One at a time, 14 crystals of space group P6_3mc are calculated with PBEsol in SIESTA 5.4.2 until one reaches a volume per atom of 14.3 Å³, within 0.6 Å³.

For guidance, the mean atomic mass of each candidate is given here.

| candidate | mean atomic mass (u) |
|---|---|
| CdS | 72 |
| Zn2SnO3 | 50 |
| HfC | 95 |
| AlGa2N3 | 35 |
| ZnHgS2 | 83 |
| NaMgP | 26 |
| ZnHgSe2 | 106 |
| NaFeN | 31 |
| Ti2AlN3 | 27 |
| Li2SO | 15 |
| MgZn2O3 | 34 |
| SiSn | 73 |
| Na6ZnS4 | 30 |
| KMgSb | 62 |

For crystals of space group P6_3mc, earlier results show mean atomic mass and volume per atom mostly rising together. A higher mean atomic mass therefore points to a larger volume per atom.

For AlGa2N3, the first candidate, the volume per atom comes out as 11.2 Å³. Too low, so the search moves to a higher mean atomic mass and takes KMgSb (62 u), which yields 38.7 Å³. The value exceeds the target, which points to a lower mean atomic mass. Zn2SnO3, with 50 u, gives 13.9 Å³. With this result, the crystal sought is found after three runs.